### Screening crystals of three elements for a target Debye temperature

Using PET-OMAD-S in UPET 0.3.1, I went through 14 crystals of three elements one at a time to find one with a Debye temperature of 530.70 K, allowing 20.00 K. Earlier calculations had given the volume per atom for every candidate, listed below.

\begin{tabular}{lrr}
\hline
candidate & structure & volume per atom (Å³) \\
\hline
KZnSb & P4/nmm & 27.90 \\
Ta3MoN4 & P-6m2 & 10.45 \\
Si3Ge9Sn4 & P3m1 & 24.99 \\
V2WC3 & P-62c & 9.41 \\
YTaO4 & I4\_1/amd & 14.45 \\
Pb3TeSe2 & P-3m1 & 30.03 \\
ReMoO6 & P6/mmm & 14.69 \\
TaPdSi & Pnma & 14.70 \\
Pt6Si2Ge & P-6 & 14.60 \\
Mg3ZnO4 & Cm & 11.88 \\
GaAuO2 & R-3m & 11.95 \\
Zr3Si3N8 & P31c & 13.46 \\
TiTa2N & P4/nmm & 13.78 \\
Ti2NbAl5 & P4/mmm & 15.75 \\
\hline
\end{tabular}

Earlier results for crystals of three elements showed that those with a larger volume per atom mostly had a lower Debye temperature, so I used that to guide the choice.

The first candidate was Pb3TeSe2, and its Debye temperature came out as 181.16 K. Since the value was too low, I went for Ti2NbAl5, with a smaller volume per atom of 15.75 Å³. It came out at 537.04 K. With this crystal inside the tolerance, the search was complete after two runs.